At which biaxial strain in the (0001) plane does the strain normal to the plane of LaCuO2 (R-3m) come to 1.105 %, within 0.100 %? The question is addressed by calculations with PBE, carried out in the unnamed plane-wave code. Because the runs were restricted to -1.5, -0.75, +0.75 and +1.5 %, intermediate settings are not considered here.

Starting at +1.5 %, the calculation returns -1.092 %.

Given that a crystal that is stretched in a plane usually gets thinner across it, and that the present value is too low, the setting -0.75 % follows. Its result is 0.558 %.

From a straight line through the latest two points, the target is expected at about -1.50 %. The next run therefore uses -1.5 %, the closest available setting, and yields 1.125 %.

The result is close enough to the target value of 1.105 %, so the search ends after three runs.